## Screening crystals of the CsCl type for a target volume per atom

To find a crystal among 11 crystals of the CsCl type with a volume per atom of 13.27 Å³ (within 0.40 Å³), candidates were calculated one after another at the rSCAN level using GPAW. The table below gives the known mean atomic mass for all candidates.

| candidate | mean atomic mass (u) |
|---|---|
| ZnAu | 131 |
| AlIr | 110 |
| VMo | 73 |
| ScAg | 76 |
| MgAg | 66 |
| ZnCu | 64 |
| CoSi | 44 |
| AuPt | 196 |
| AlCu | 45 |
| YCu | 76 |
| MgO | 20 |

Since earlier results for crystals of the CsCl type show that a higher mean atomic mass mostly goes with a larger volume per atom, the candidates are chosen with this in mind.

1. For the first candidate, CoSi, the calculation gives 10.65 Å³.
2. The value lies below the target, and the next candidate, ScAg, has a higher mean atomic mass of 76 u. It yields 19.92 Å³.
3. On a linear estimate, the target should be met at a mean atomic mass near 53 u. AlCu, with a mean atomic mass of 45 u, is the nearest of the remaining crystals and gives 12.99 Å³.

The search therefore ends with this crystal, which is the one that was sought.